**Determination of the share of S replaced by Se at which ZnS (zinc blende) attains a specified band gap**

Calculations with MS2 in VASP are used to establish the share of S replaced by Se that gives ZnS (zinc blende) a band gap of 1.857 eV, to within 0.040 eV. Structural relaxation was carried out in advance with PBE. No settings other than 0, 25, 50, 75 and 100 % are available for runs.

The initial run is carried out at 25 % and gives 2.093 eV. The value is above the target, and the direction of change is not yet known, so 50 % is tried next. It gives 1.840 eV. Agreement with the target within the tolerance is reached, and the search is closed, two runs having been made.